Using r2SCAN in VASP, we search for the strain along [001] under uniaxial stress that gives MnCo2Pb (Heusler) a density of 11.190 g/cm³, within a tolerance of 0.005 g/cm³. Only the settings -1.5, -0.75, 0, +0.75 and +1.5 % can actually be computed here.

A first run at 0 % comes out at 11.214 g/cm³. We are too high at the moment. Recall that stretching a crystal usually lowers its density. Following that, we try +0.75 % next, which gives 11.192 g/cm³. That meets the target, so we stop after two runs.